Step by step: screening crystals of space group Ccce for their volume per atom

Here we search 10 crystals of space group Ccce for one with a volume per atom of 25.55 Å³, with a tolerance of 0.40 Å³. Each step is a MACE-MPA-0 calculation in MACE for a single candidate.

For every candidate, the mean atomic mass is already known. The table lists it.

```json
[
  {"candidate": "AuGe4", "mean atomic mass (u)": 97},
  {"candidate": "In4Ni", "mean atomic mass (u)": 104},
  {"candidate": "NiSn4", "mean atomic mass (u)": 107},
  {"candidate": "AuPb4", "mean atomic mass (u)": 205},
  {"candidate": "PtPb4", "mean atomic mass (u)": 205},
  {"candidate": "Al4Pt", "mean atomic mass (u)": 61},
  {"candidate": "In4Au", "mean atomic mass (u)": 131},
  {"candidate": "In4Ag", "mean atomic mass (u)": 113},
  {"candidate": "Ag4Bi", "mean atomic mass (u)": 128},
  {"candidate": "AuSn4", "mean atomic mass (u)": 134}
]
```

A useful pattern from earlier results: among crystals of space group Ccce, a higher mean atomic mass mostly comes with a larger volume per atom. We will use this as a guide.

First up is AuSn4, for which we obtain 26.20 Å³.

Too high. The next candidate should have a lower mean atomic mass, so we take Ag4Bi, at 128 u, and get 22.15 Å³.

To bring the value up toward the target, we try In4Au, with a higher mean atomic mass of 131 u. The result is 25.67 Å³.

This lies within the tolerance, so the search ends with this crystal.